### Finding a crystal with a set formation energy among crystals that contain molybdenum

We search 11 crystals that contain molybdenum for a formation energy of -0.43 eV/atom within 0.04 eV/atom, calculating each candidate separately with PET-OMat-S in UPET. Each candidate already has a mean nearest-neighbour distance from earlier calculations. The table collects these values.

| candidate | mean nearest-neighbour distance (Å) |
|---|---|
| Ti2NbMoSi8 (Pmm2) | 2.5126 |
| HfMoN (Pm) | 2.1325 |
| TaCrMo2P4 (Pmm2) | 2.4296 |
| Ti2Mo2Si3Ge (Pm) | 2.5725 |
| WMo5N6 (P-3m1) | 2.1721 |
| W7Mo (P-4m2) | 2.6111 |
| Ti3Mo4 (C2/m) | 2.6584 |
| CrMo3N4 (P-6m2) | 2.1138 |
| AgMo (R-3m) | 2.7801 |
| TiNb2MoN4 (P3m1) | 2.1908 |
| Nb2PtIrW2Mo2 (P1) | 2.5945 |

Among crystals that contain molybdenum, a larger mean nearest-neighbour distance mostly goes with a higher formation energy, according to earlier results. The search uses this to pick candidates.

1. The first candidate is Ti3Mo4, with a formation energy of -0.10 eV/atom.
2. Too high, so we choose Ti2NbMoSi8, whose mean nearest-neighbour distance is smaller at 2.5126 Å. Its result is -0.42 eV/atom.

With this result inside the tolerance, the search is complete.